We want the density of Au5Sn (R32) to come to 15.889 g/cm³, within 0.030 g/cm³, by changing the biaxial strain in the (0001) plane. Calculations with PET-OMat-S in UPET show when it does. Keep in mind that runs can be done at -3, -1.5, 0, +1.5 and +3 % and nowhere in between.

The search begins at -3 %, which gives 16.415 g/cm³.

The current value is too high. Since stretching a crystal usually lowers its density, we choose -1.5 %, and the result is 16.279 g/cm³.

Draw a straight line through the last two results: it hits the target near +2.8 %. The nearest setting we can use is +3 %, and it gives 15.892 g/cm³.

That is close enough to 15.889 g/cm³, so we stop.